Finding the biaxial strain in the (001) plane that gives CsTlCl3 (Fm-3m) a chosen volume per atom

The aim is to find the biaxial strain in the (001) plane that gives CsTlCl3 (Fm-3m) a volume per atom of 32.592 Å³, to within 0.100 Å³. Runs with PBEsol in GPAW settle the question. Runs are available only at the following settings: -3, -2, -1 and 0 %.

Starting at 0 %, the calculation gives 33.377 Å³. So far the result is too high. It is known that stretching a crystal usually gives it more volume, which points the search toward -1 %. That run gives 32.861 Å³. The direction was right, but the step was too small. At -2 %, further along, the result is 32.357 Å³. The search ends without a match. Settings -2 % and -1 % are neighbours, and the target of 32.592 Å³ falls between their results, yet both miss the tolerance. The nearer one is -2 %, which gives 32.357 Å³. Drawing a straight line between the two results puts 32.592 Å³ at roughly -1.5 %.